The task is to find, among 9 crystals that contain aluminium, one whose maximum zone-centre phonon frequency without LO shift equals 446 cm⁻¹ within 20 cm⁻¹. Each candidate is calculated in turn with GPAW 26.7.0 at the LDA level. Values of the mean nearest-neighbour distance are available for all candidates from earlier calculations. They are set out in the following table.

```
candidate,mean nearest-neighbour distance (Å)
LiAlS2 (R-3m),2.4406
AlInCu2O4 (C2/m),1.8698
Al2GaSbAs2 (P3m1),2.4698
AlGaPN (P3m1),2.0227
Al3AsP2 (Imm2),2.3664
AlBPN (P-6m2),1.8141
TaAlSn2O6 (P4/mmm),2.0437
AlAs (rock salt),2.6075
Al2CuAg (P-6m2),2.5817
```

Earlier results for crystals that contain aluminium show that a larger mean nearest-neighbour distance mostly goes with a lower maximum zone-centre phonon frequency without LO shift. This is used to guide the choice of candidates.

Starting with AlAs, the result is 195 cm⁻¹. The value falls short of the target. Next, Al3AsP2 is chosen for its smaller mean nearest-neighbour distance (2.3664 Å), and 438 cm⁻¹ is obtained. The crystal looked for is thus identified, its result matching the target of 446 cm⁻¹.